# Target electron affinity: a search through films that contain hydrogen

Of 15 films that contain hydrogen, one was sought with an electron affinity of 1.382 eV, within 0.100 eV. The electron affinity was calculated candidate by candidate, using PBEsol in GPAW. The table below records the band gap of the candidates, taken from earlier calculations.

| candidate | crystal structure | film | band gap (eV) |
|---|---|---|---|
| Sr2Ca2H7Br(010) | – | 14 Å, Br at the surface | 2.98 |
| KH(110) | rock salt | 7.9 Å | 2.53 |
| SrCaH4(010) | Pmc2_1 | 20.8 Å | 2.77 |
| Na2PtH6(110) | Fm-3m | 10.2 Å | 3.51 |
| CaHF(110) | half-Heusler | 11.5 Å | 3.95 |
| SrGaSiH(11-20) | P3m1 | 8.3 Å | 0.51 |
| BaH2(001) | Pnma | 7.8 Å | 2.53 |
| NaLi2H3(10-10) | P-3m1 | 10.5 Å | 2.16 |
| Rb4HCl3(110) | P4/mmm | 6.5 Å | 3.03 |
| CuH(11-20) | wurtzite | 8.5 Å | 0.74 |
| Rb2CaH3F(001) | – | 15 Å, F at the surface | 2.96 |
| Ba2HF3(11-20) | R3m | 8.7 Å | 3.34 |
| YHSe(11-20) | P-6m2 | 9.5 Å | 1.62 |
| Li4PH(001) | I4_1/a | 15.1 Å | 1.23 |
| LiH(110) | rock salt | 4.2 Å | 2.56 |

Guide for the choice: in earlier results for films that contain hydrogen, those with a larger band gap mostly had a smaller electron affinity.

First candidate: BaH2(001). Its electron affinity came out as 1.155 eV.

Too low, so a crystal with a smaller band gap was taken next: NaLi2H3(10-10) (band gap 2.16 eV). It gave 1.325 eV.

That matched the target of 1.382 eV within the tolerance, and the search among crystals stopped here.